In this example we had 14 crystals of space group P6_3mc and wanted to find one with an elastic constant C11 of 389 GPa, within 10 GPa. We calculated the elastic constant C11 with PET-MAD-S 1.6 in UPET, one candidate at a time.

Before starting, we collected the mean nearest-neighbour distance of every candidate from earlier calculations, as shown in the following table.

```
candidate   mean nearest-neighbour distance (Å)
NbMoCN                                   2.1894
Ti2MoSiC2                                2.1998
WSiC2                                    1.9146
K6ZnTe4                                  3.1407
Zr2Mo2SiC3                               2.2639
LiAlPI                                   2.4045
HfSiC2                                   1.9596
LaTeF                                    2.7576
MgBeSe2                                  2.3207
KSnP                                     2.8319
ScVSbP                                   2.5234
MgZnSe2                                  2.4878
ZnTlGe                                   2.5854
TiGeC2                                   1.9849
```

Our choice was guided by earlier results for crystals of space group P6_3mc. In those, a larger mean nearest-neighbour distance had mostly come with a lower elastic constant C11.

Our first calculation was for Ti2MoSiC2, which gave 307 GPa.

Too low. We moved to a crystal with a smaller mean nearest-neighbour distance and chose TiGeC2, at 1.9849 Å. Its result was 295 GPa.

Against the rule of thumb, TiGeC2 took us further from the target. This showed that the mean nearest-neighbour distance alone did not decide the result, and the search went on. We were below the target. Following the rule of thumb, we tried WSiC2, whose mean nearest-neighbour distance of 1.9146 Å is smaller. The result was 394 GPa.

Since this matched the target of 389 GPa closely enough, we had found the crystal we wanted.